Screening crystals that contain hafnium by their bulk modulus

In this example we search among 11 crystals that contain hafnium. The goal is a bulk modulus of 83.12 GPa, within 8.00 GPa. We run PET-MAD-S 1.6 calculations in UPET 0.3.1, one candidate after another.

For each candidate, the volume per atom has been calculated before. These values are collected below.

```
candidate          volume per atom (Å³)
HfZn3AlGa2 (P1)                   17.82
Hf2MoCN2 (P3m1)                   11.40
MgHfSi (P6_3/mmc)                 17.53
HfTa2Si6 (C222)                   14.79
Hf3WSi2 (C2)                      17.23
Hf2Te3Se (Pm)                     30.91
HfWSi4 (F222)                     14.50
HfSiS (P4/nmm)                    16.56
Hf3TiN4 (Cmmm)                    11.16
CsKHfF6 (P3m1)                    17.74
HfOs (CsCl type)                  17.09
```

We can use earlier results for crystals that contain hafnium. In these, a larger volume per atom usually comes with a lower bulk modulus. So the volume per atom helps us choose. Let us begin with Hf2MoCN2. Its bulk modulus is 227.70 GPa. This result is too high. So we pick a crystal with a larger volume per atom. We choose HfZn3AlGa2, whose volume per atom is 17.82 Å³. It gives 85.13 GPa. That is a match. The crystal meets the target of 83.12 GPa, and the search ends after two runs.